Out of 12 crystals that contain hafnium, which has a minimum direct gap of 3.49 eV, within 0.10 eV? I computed candidates one after another with RPBE in SIESTA.

Each candidate's formation energy, from earlier calculations:

| candidate | formation energy (eV/atom) |
|---|---|
| Hf2Ti3O10 (R-3m) | -2.88 |
| KHf2BiO6 (Amm2) | -2.57 |
| Hf2Sn3O10 (R-3m) | -1.98 |
| ZrHfO4 (P2_12_12) | -3.32 |
| HfSiO4 (F-43m) | -2.87 |
| ZrHfO4 (Pban) | -3.29 |
| ZrHfSi2O8 (Immm) | -2.74 |
| KYHf2O6 (Amm2) | -3.12 |
| KLaHf2O6 (Amm2) | -3.19 |
| Lu2HfSiO7 (Cm) | -3.21 |
| KScHf2O6 (Amm2) | -3.03 |
| Hf2SN2 (P6_3/mmc) | -1.81 |

For crystals that contain hafnium, previous calculations show formation energy and minimum direct gap mostly moving in opposite directions: a higher formation energy, a smaller minimum direct gap. The choice follows from that.

I started with KLaHf2O6. Its minimum direct gap comes out as 3.76 eV. Since the value is too high, the next candidate is KYHf2O6, whose formation energy is higher (-3.12 eV/atom). Result: 4.52 eV. KYHf2O6 breaks the rule of thumb and moves away from the target. The formation energy isn't everything. Since the value is too high, the next candidate is ZrHfSi2O8, whose formation energy is higher (-2.74 eV/atom). Result: 1.52 eV. By a linear estimate the target needs a formation energy of about -2.99 eV/atom. I ran KScHf2O6 (-3.03 eV/atom), the nearest remaining, and got 3.52 eV. So this one matches 3.49 eV, and the search ends here.